## Finding the biaxial strain in the (0001) plane that gives WS2 (P6_3/mmc) a chosen volume per atom

At what biaxial strain in the (0001) plane does the volume per atom of WS2 (P6_3/mmc) reach 17.8 Å³, within 0.1 Å³? Calculations with GFN1-xTB in tblite answer this. For this search, the available settings are -2.4, -1.2, 0, +1.2 and +2.4 %. Values in between cannot be calculated.

The first run, at 0 %, gives 17.1 Å³. Our value is too low. Because stretching a crystal usually gives it more volume, the search moves toward +1.2 %. That run gives 17.4 Å³.

Draw a straight line through the last two results. It hits the target at about +2.8 %. We run the nearest setting, +2.4 %, and get 17.8 Å³. The result matches 17.8 Å³ within the tolerance. We stop here.